The search covers 9 crystals that contain aluminium. Its aim is a band gap of 1.609 eV, within 0.060 eV. Each step is one calculation with LDA in VASP. The structures used here come from an earlier relaxation with PBE.

Already known for all candidates is the mean atomic mass. It appears in the table.

```
candidate     structure  mean atomic mass (u)
AlBAs2             C2/m                  46.9
AlCuS2            I-42d                  38.7
Al3Ga3Ni2Pt2         Pm                  79.8
Al2GaAs3           Cmcm                  58.1
ScAlGa2As4           Pc                  63.9
TiNbAl4            F222                  41.5
Al2SeS           Pmn2_1                  41.2
La3YAl4O12        Im-3m                  40.3
Al4As3P            Pmm2                  45.5
```

Earlier results for crystals that contain aluminium show a trend. Those with a higher mean atomic mass mostly have a smaller band gap. This guides the choice of candidate.

First, Al4As3P is calculated. It gives 1.237 eV.

The result falls short. Next comes Al2SeS, with a lower mean atomic mass of 41.2 u. The calculation gives 1.622 eV.

The crystal matches the target within the tolerance. No further candidates are needed.